This search targets a maximum zone-centre phonon frequency without LO shift of 721.3 cm⁻¹, within 20.0 cm⁻¹, among 8 crystals of space group P31m. Each candidate is calculated separately with PBEsol in the unnamed code. Below, each candidate is given with its bulk modulus from prior calculations.

| candidate | bulk modulus (GPa) |
|---|---|
| AlGa2In3N6 | 156.87 |
| AlGa2In3As6 | 60.69 |
| Sc6AsN5 | 117.58 |
| Sc3Al3Ga5BN12 | 181.84 |
| AlGa2In3P6 | 74.00 |
| ZnCd5SeS5 | 61.57 |
| NbV5C3 | 230.77 |
| AlGa3In2N6 | 169.11 |

The choice of the next candidate follows a trend seen in earlier results for crystals of space group P31m: a higher bulk modulus mostly accompanies a higher maximum zone-centre phonon frequency without LO shift.

The search begins with Sc6AsN5. Its calculated maximum zone-centre phonon frequency without LO shift is 618.0 cm⁻¹. This is too low, so a crystal with a higher bulk modulus follows: AlGa2In3N6, with 156.87 GPa. It gives 691.7 cm⁻¹. The last two results, joined by a straight line, point to a bulk modulus of roughly 172.65 GPa. AlGa3In2N6, with 169.11 GPa, is nearest among those left and returns 721.9 cm⁻¹. The search concludes with this crystal, which matches the target.